The aim is to find the shear strain between [100] and [010] at which the minimum direct gap of Ta2O5 (Cmmm) comes to 4.262 eV, within 0.010 eV. Calculations with HSE06 in the unnamed code are used for this. Structural relaxation had been carried out earlier with PBEsol, not with the method of these calculations. Runs may be made at 0, +1.8, +3.6 and +5.4 %. No other settings are possible.

Starting at +3.6 %, the result is 4.355 eV. Too high. With one run only, the direction is unclear, and a second run at +5.4 % is made. It yields 4.455 eV.

By a linear estimate from the last two runs, the target lies near +1.9 %. The closest available setting, +1.8 %, gives 4.266 eV. This result, 4.266 eV at +1.8 %, meets the target of 4.262 eV. The search ends after three runs.